### Finding the biaxial strain in the (001) plane that gives ZnS (rock salt) a chosen volume per atom

At which biaxial strain in the (001) plane does the volume per atom of ZnS (rock salt) reach 16.52 Å³, within 0.03 Å³? Calculations with PET-OMat-S in UPET 0.3.1 answer this. The choice is limited to -2.4, -1.6, -0.8 and 0 %, since runs are possible only there.

The search starts at -1.6 %, which gives 16.33 Å³.
The value so far is too low. Since stretching a crystal usually gives it more volume, the next setting is -0.8 %, which gives 16.50 Å³.
The result is within the tolerance, and no further run is needed.